### Screening crystals that contain magnesium for a target band gap

The search covers 10 crystals that contain magnesium. For each candidate, VASP calculates the band gap with PBE+D3(BJ). The target is 0.44 eV, with a tolerance of 0.10 eV. Structure relaxation was done in a separate step with r2SCAN.

The mean atomic mass of every candidate is already known and is listed below.

```
candidate     structure  mean atomic mass (u)
MgZnSe2            P3m1                  61.9
MgSiO3           P2_1/c                  20.1
MgZnSiO4           Imma                  26.0
MgZn2CdSi2O8       C2/m                  32.3
Sr7Mg             P-6m2                  79.7
MgGa2O4            Imma                  32.5
SrMg             P4/mmm                  56.0
SrMg3          P6_3/mmc                  40.1
Mg4ZnCdO6            Pm                  30.9
Mg4Se3S5             P1                  41.2
```

The choice of candidates is guided by earlier results for crystals that contain magnesium. In these, the band gap is mostly smaller when the mean atomic mass is higher.

The first calculation is for MgZnSiO4. The band gap is 3.22 eV.

The target is lower than this result. The next choice is SrMg, whose mean atomic mass is higher, at 56.0 u. It gives 0.00 eV.

The value is too low. Mg4Se3S5 is calculated next, because its mean atomic mass of 41.2 u is lower. The result is 0.38 eV.

The sought crystal has been found. No further candidates are checked.